The aim is to find which of 16 crystals of space group C2/m has a formation energy of −0.953 eV/atom to within 0.070 eV/atom. Candidates are taken one at a time and calculated with PET-OMat-S in UPET 0.3.1.

The candidates and their mean nearest-neighbour distance, as known from earlier calculations, are these:

| candidate | mean nearest-neighbour distance (Å) |
|---|---|
| Al5Ni | 2.66 |
| Al3Cu | 2.67 |
| MgAlMo4 | 2.68 |
| Ta5VC6 | 2.20 |
| Ta6Mo | 2.80 |
| Al2GaTe3 | 2.87 |
| Sc3In2N5 | 2.26 |
| ScGaN2 | 2.15 |
| Co4Ru | 2.48 |
| Zr8C3N5 | 2.31 |
| Ba3Cd2As4 | 2.93 |
| Sc4Al3N7 | 2.07 |
| Mn3CrCo4Ge4 | 2.42 |
| CaZrMn4Si4 | 2.46 |
| Ni3Au2Sn2 | 2.58 |
| Co6Ru | 2.48 |

Among crystals of space group C2/m, a larger mean nearest-neighbour distance mostly goes with a higher formation energy, according to earlier results. This guided which candidate to try next.

First we calculate Co4Ru and obtain 0.122 eV/atom. Since the value is too high, the next choice is Sc4Al3N7, with a smaller mean nearest-neighbour distance of 2.07 Å. Its result is −1.589 eV/atom. A straight-line estimate through the latest two results gives a mean nearest-neighbour distance of about 2.22 Å. Of the candidates not yet calculated, Ta5VC6 lies nearest, at 2.20 Å, and yields −0.595 eV/atom. A linear estimate from the last two results gives a mean nearest-neighbour distance of about 2.15 Å. The closest remaining candidate is ScGaN2, at 2.15 Å. It gives −0.960 eV/atom. This is within the tolerance of the target value, so this crystal is the one we wanted and no further candidates need to be checked.